Exercise: matching a maximum gap near the Fermi level within a set of point defects in crystals that contain silicon

Using SIESTA and PBEsol, the maximum gap near the Fermi level of 9 point defects in crystals that contain silicon is calculated candidate by candidate until one reaches 1.103 eV within 0.080 eV.

Here are the candidates together with their distance to the site's neighbours, taken from earlier calculations.

| candidate | crystal structure | defect | mean distance to neighbours (Å) |
|---|---|---|---|
| TiSiO4 | Cmmm | 25% Al | 1.916 |
| SiC | R3m | 14.3% Al | 2.000 |
| Sr3SiO | Pnma | 12.5% P | 2.781 |
| Si2Ge3Sn | Cm | 8.33% Al | 2.498 |
| HfSi3O8 | P2/m | 6.25% N | 1.963 |
| Si3Bi2O9 | P6_3/m | Se-doped, cell of 28 atoms | 2.261 |
| VCoSi | I-4m2 | Hf-doped, −1% biaxial strain in the (001) plane, cell of 24 atoms | 2.415 |
| SiC2N4 | Pn-3m | Ge-doped, cell of 56 atoms | 1.643 |
| ZnSiN2 | R3m | Ga-doped, −1.6% biaxial strain in the (0001) plane, cell of 28 atoms | 1.846 |

To guide the choice, we use a trend from earlier results for point defects in crystals that contain silicon: those with a larger distance to the site's neighbours mostly have a smaller maximum gap near the Fermi level.

To start, we take Sr3SiO with 12.5% P, which gives 0.418 eV.

Too low, then. Next is Si2Ge3Sn with 8.33% Al, whose distance to the site's neighbours of 2.498 Å is smaller, and it yields 0.215 eV.

Against the rule of thumb, the result for Si2Ge3Sn with 8.33% Al moved away from the target, so distance to the site's neighbours is not all that counts. The search continues. To bring the value up, the next candidate has a smaller distance to the site's neighbours: SiC with 14.3% Al (2.000 Å). It returns 0.879 eV.

The last two results, joined by a straight line, point to a distance to the site's neighbours of about 1.832 Å. Nearest among those left is Ga-doped ZnSiN2 (1.846 Å), which yields 1.100 eV.

Here we have found the crystal in question, and no further run is needed.